### Finding a crystal with a chosen ionisation energy among films with (001) faces

The question here is which of 11 films with (001) faces has an ionisation energy of 7.4 eV, within 0.1 eV. The ionisation energy is calculated one candidate at a time with PBE0@PBE in GPAW. Structural relaxation had been done separately, with PBE, prior to the calculations reported here. Earlier calculations provide the band gap for every candidate, as summarised below.

```
candidate    crystal structure                     film  band gap (eV)
SrMoO4(001)             I4_1/a                    9.1 Å           6.24
BiS2(001)                 C2/m                   22.0 Å           2.47
SrS(001)                     –  12 Å, Sr at the surface           4.34
CdSe2(001)                Pa-3                   13.5 Å           2.08
SiGeO4(001)               P2_1                    7.1 Å           5.37
GeO2(001)                 Pbcn                    7.3 Å           4.55
TlCl(001)            rock salt                    6.5 Å           5.05
TlBr(001)            rock salt                   16.9 Å           3.96
TaNO(001)               P2_1/c                    7.7 Å           3.86
PbSe(001)            rock salt                   12.4 Å           2.03
SnF2(001)             P4_12_12                   15.0 Å           4.69
```

In earlier results for films with (001) faces, crystals with a larger band gap were mostly found to have a higher ionisation energy. This is taken into account when selecting the next candidate. The first candidate is GeO2(001), and its ionisation energy comes out as 9.1 eV. Since the value is too high, the next candidate is BiS2(001), with a smaller band gap of 2.47 eV. Its result is 5.8 eV. From a linear estimate through the last two results, the target lies near a band gap of 3.48 eV. The closest remaining candidate is TaNO(001), at 3.86 eV, which gives 7.9 eV. The search ends here without a match. Based on the results so far and the rule that guided the search, the wanted crystal should have a band gap between 2.47 eV and 3.86 eV, but none of the untried candidates falls in that range. The closest result came from TaNO(001), at 7.9 eV.